Calculations with PBEsol in Quantum ESPRESSO are used to determine the biaxial strain in the (110) plane at which InP (zinc blende) has a Poisson's ratio of 0.2709, within 0.0020. Runs can be carried out at -2, -1, 0, +1 and +2 %, and at no other settings.

For the first run, at 0 %, the value obtained is 0.2927. The value is too high. Since one run alone does not indicate the direction, a second calculation follows at +2 %, yielding 0.2701. This lies within the tolerance, and the search ends.